The task is to find, among 12 crystals of space group I-4m2, a crystal whose Debye temperature is 577.06 K to within 20.00 K. Each candidate is calculated separately using SevenNet with SevenNet-0+D3(BJ).

The candidates are listed below with their known values of mean atomic mass.

```
candidate	mean atomic mass (u)
Be4CdSe5	54.3
Sc2AsPO8	27.0
CdHg4Te5	155.3
ZrHfGe2O8	45.2
CdHg4S5	107.5
Hf2SiSnO8	52.6
ScTaGe2O8	41.6
Al3As2P	43.6
ScTaSi2O8	34.2
In3As2P	87.5
ScTaSiGeO8	37.9
HfSi2SnO8	40.1
```

Earlier results for crystals of space group I-4m2 show that those with a higher mean atomic mass mostly have a lower Debye temperature, and I used this to guide my choice.

The first calculation, for ScTaGe2O8, gives 537.34 K. The value is too low. So the next pick is ScTaSi2O8, whose mean atomic mass is lower, at 34.2 u. It gives 645.56 K. The value is above the target. I therefore chose HfSi2SnO8, with its higher mean atomic mass of 40.1 u, and got 592.13 K. This is the crystal I was looking for, so the search ends after three runs.